In this protocol the work function of 8 films that contain silicon is calculated one crystal after the other with PW91 in SIESTA until one of them reaches 4.62 eV within 0.04 eV.

Values of the mean nearest-neighbour distance from earlier calculations are available for all candidates and are listed below.

| candidate | crystal structure | film | mean nearest-neighbour distance (Å) |
|---|---|---|---|
| HfSi(10-10) | NiAs type | 9.6 Å | 2.677 |
| PtSi(001) | Pnma | 12.0 Å | 2.434 |
| Ti2TaSi2Ge(010) | – | 8 Å, Ta at the surface | 2.522 |
| TiPdSi2(010) | Pmn2_1 | 11.8 Å | 2.520 |
| Ti4PdSi(11-20) | P-6m2 | 6.7 Å | 2.557 |
| TiSiGe(010) | – | 8 Å, Ge at the surface | 2.532 |
| PtIrSi2(010) | P2_1/m | 3.5 Å | 2.387 |
| Ti2Si2GeSn(010) | – | 8 Å, Sn at the surface | 2.562 |

Among films that contain silicon, a larger mean nearest-neighbour distance has in earlier results mostly gone together with a smaller work function. The search uses this to decide which candidate to try.

The calculation for Ti2Si2GeSn(010), the first candidate, yields 4.23 eV. To raise the value toward the target, a crystal with a smaller mean nearest-neighbour distance is chosen next: TiPdSi2(010), at 2.520 Å, which gives 4.59 eV. This lies within the tolerance around the target of 4.62 eV, so this crystal is the one sought, found after two runs.